Selecting among crystals that contain europium by volume per atom

Target: a volume per atom of 21.64 Å³, within 0.50 Å³. Candidates: 14 crystals that contain europium. Method: SevenNet-l3i5 in SevenNet, one crystal per run.

The mean atomic mass is already known for every candidate and is listed below.

```json
[
  {"candidate": "Eu4Cl5F3 (P-43m)", "mean atomic mass (u)": 70},
  {"candidate": "Eu2Sc2As2C (P-6m2)", "mean atomic mass (u)": 79},
  {"candidate": "LiEuO2 (R-3m)", "mean atomic mass (u)": 48},
  {"candidate": "EuPd2AsP (P4mm)", "mean atomic mass (u)": 94},
  {"candidate": "EuCd2As2 (P-3m1)", "mean atomic mass (u)": 105},
  {"candidate": "NaEuZn2 (P4/mmm)", "mean atomic mass (u)": 76},
  {"candidate": "EuPbS2 (R-3m)", "mean atomic mass (u)": 106},
  {"candidate": "EuAl2In2 (Imm2)", "mean atomic mass (u)": 87},
  {"candidate": "EuMg2Bi2 (P-3m1)", "mean atomic mass (u)": 124},
  {"candidate": "EuAl9PdRh (P-6m2)", "mean atomic mass (u)": 50},
  {"candidate": "EuAl4 (I4/mmm)", "mean atomic mass (u)": 52},
  {"candidate": "SrEuSi4 (I-4m2)", "mean atomic mass (u)": 59},
  {"candidate": "NaEuCd2 (P4/mmm)", "mean atomic mass (u)": 100},
  {"candidate": "EuNi2As2 (I4/mmm)", "mean atomic mass (u)": 84}
]
```

We rely on a trend seen earlier for crystals that contain europium: where the mean atomic mass is higher, the volume per atom is mostly larger as well. This helps decide which candidate comes next.

1. The first candidate is Eu2Sc2As2C, and its volume per atom comes out at 23.83 Å³.
2. Too high. We move to a crystal with a lower mean atomic mass, namely Eu4Cl5F3 (70 u), which gives 24.15 Å³.
3. The rule of thumb failed for Eu4Cl5F3, whose result moved away from the target. Mean atomic mass is only part of the picture, and the search goes on. Since the value is too high, the next choice is SrEuSi4, whose mean atomic mass of 59 u is lower. It yields 21.90 Å³.

That meets the requirement, and this crystal is the one the search was after. The search took three runs.